Finding a wanted mean nearest-neighbour distance among crystals of two elements

The aim is to find which of 13 crystals of two elements has a mean nearest-neighbour distance of 2.9106 Å, within 0.0300 Å. The mean nearest-neighbour distance is calculated with PBEsol in VASP, one candidate at a time.

Before the search, the mean atomic mass of all candidates is known. The values are given below.

```
candidate  structure  mean atomic mass (u)
CaC2          rutile                    21
CoCu            C2/m                    61
AuPd2           Cmcm                   137
Cu2Se          Pn-3m                    69
MgSe             R3m                    52
InAs            Pa-3                    95
HfAl            Pmma                   103
FeAg       CsCl type                    82
Al5Cu           Pmmn                    33
In6S7         P2_1/m                    70
CdS         wurtzite                    72
LaY2           P-6m2                   106
YGa6           Pm-3m                    72
```

Earlier results for crystals of two elements indicate that the mean atomic mass and the mean nearest-neighbour distance mostly rise together. Candidates with a higher mean atomic mass are therefore expected to have a larger mean nearest-neighbour distance. The search begins with CaC2, and the calculation gives 1.6600 Å. The value falls short of the target. The next choice is LaY2, which has a higher mean atomic mass of 106 u, and the calculation gives 3.5225 Å. A linear estimate from the last two results suggests a mean atomic mass of roughly 78 u. The closest remaining candidate is FeAg (82 u), which yields 2.6536 Å. The last two results, joined by a straight line, indicate a mean atomic mass of about 89 u. The next candidate is therefore InAs, whose mean atomic mass of 95 u is closest, and the calculation gives 2.6246 Å. Contrary to the rule of thumb, InAs gives a value further from the target. This shows that the mean atomic mass does not decide the outcome alone, and the search goes on. Since the result is below the target, a crystal with a higher mean atomic mass is chosen next. This is HfAl, whose mean atomic mass is 103 u, and its result is 2.9000 Å. That result is within the tolerance, so this is the crystal that was sought.